There are 9 crystals that contain zinc to choose from. We want one whose band gap is 4.0 eV, within 0.1 eV, and we calculate one candidate at a time with LDA in VASP 6.6.1. A different method, rVV10, was used to relax the structures first.

We start from what is known. The following table lists the mean atomic mass of each candidate.

\begin{tabular}{lr}
\hline
candidate & mean atomic mass (u) \\
\hline
ZnH6C2 (P2\_1/c) & 11 \\
Zn2HgS3 (P1) & 71 \\
TiZnTe4 (P2/m) & 104 \\
ZnSnO2 (P2\_1/m) & 54 \\
ZnGeO2 (P2\_1/m) & 43 \\
ZnSnTeSe (Pm) & 98 \\
ZnPb2F6 (I4/mmm) & 66 \\
ZnS (P6\_222) & 49 \\
ZnGeO2 (P4/nmm) & 43 \\
\hline
\end{tabular}

In earlier results for crystals that contain zinc, crystals with a higher mean atomic mass mostly show a smaller band gap. The choice of candidate follows this trend.

1. First in line is TiZnTe4. The calculated band gap is 0.0 eV.
2. Too low. To bring the value up, we move to a lower mean atomic mass. The next candidate is ZnH6C2 with 11 u, and it gives 4.0 eV.

This is within the tolerance of the target, so this crystal is the one we were looking for.